The question here is at which share of Au replaced by Cu the density of Au5Sn (R32) reaches 9.5 g/cm³, within 0.4 g/cm³, and calculations with r2SCAN in VASP are used to answer it. Only the settings 0, 40, 60, 80 and 100 % are open to calculation, which means that the value in question has to be located within this fixed set.

We begin at 0 %, where the calculation gives 16.6 g/cm³. The search began at an end of the available settings, where the result proved too high. With every remaining option on the opposite side, the natural next step was 40 %, and it produced 13.9 g/cm³. Moving on in the same direction, as the last step did not go far enough, we reach 60 %, where the calculation gives 12.7 g/cm³. This is closer, though not yet close enough, so we continue in the same direction to 80 %, where the result is 11.1 g/cm³. A linear estimate from the last two results places the target at about 100 %, so the next run is made at 100 %, the closest setting available, and gives 9.2 g/cm³. This meets the target 9.5 g/cm³ within the tolerance, which concludes the search after five runs.